A target maximum zone-centre phonon frequency without LO shift among crystals of the CdI2 type

This section describes a search over 10 crystals of the CdI2 type. The target is a maximum zone-centre phonon frequency without LO shift of 221.7 cm⁻¹, with a tolerance of 5.0 cm⁻¹, and each maximum zone-centre phonon frequency without LO shift is computed with LDA in the unnamed plane-wave code, one candidate at a time. For each candidate, the mean nearest-neighbour distance from earlier calculations is listed here.

| candidate | mean nearest-neighbour distance (Å) |
|---|---|
| RhTe2 | 2.6188 |
| VTe2 | 2.6403 |
| Ta2W | 2.7599 |
| Nb2W | 2.7662 |
| Co2W | 2.4294 |
| HfTe2 | 2.8371 |
| PtS2 | 2.3748 |
| PtTe2 | 2.6808 |
| PtSe2 | 2.5009 |
| WMo2 | 2.6993 |

In crystals of the CdI2 type, as earlier results show, the maximum zone-centre phonon frequency without LO shift mostly decreases as the mean nearest-neighbour distance becomes larger. This served as our guide in the search.

The search begins with RhTe2. Its maximum zone-centre phonon frequency without LO shift is 202.6 cm⁻¹. The result is below the target. We therefore pick PtSe2, whose mean nearest-neighbour distance is smaller at 2.5009 Å, and obtain 220.8 cm⁻¹. This is the crystal we were looking for, so the search ends here.